To find where the lattice parameter a of ZnO (zinc blende) comes to 4.45 Å, within 0.01 Å, we vary the pressure and calculate each setting with r2SCAN in VASP. Only the settings 0, 3, 6, 9 and 12 GPa are available for calculation.

We start at 6 GPa and obtain 4.51 Å. The current value is too high. It is known that pressure usually shortens the lattice parameters, so the search shifts to 12 GPa and finds 4.46 Å. This one is within the tolerance, and the search finishes.